# Tuning the band gap of SiO2 (P3_121) by pressure

At which pressure does the band gap of SiO2 (P3_121) come to 6.674 eV? The answer is found by calculations with r2SCAN+D3(BJ) in VASP. A deviation of up to 0.030 eV is accepted. Runs are possible only at the following settings: 0, 3, 6 and 9 GPa.

The first run is at 3 GPa. It gives 6.910 eV. This value is too high. A single run does not show which direction lowers it. A second run is therefore made at 6 GPa. It gives 7.104 eV. The last two results define a straight line. This line meets the target at about -0.6 GPa. The next run uses the nearest setting, 0 GPa, and gives 6.677 eV. This value lies within the tolerance. The search is complete after three runs.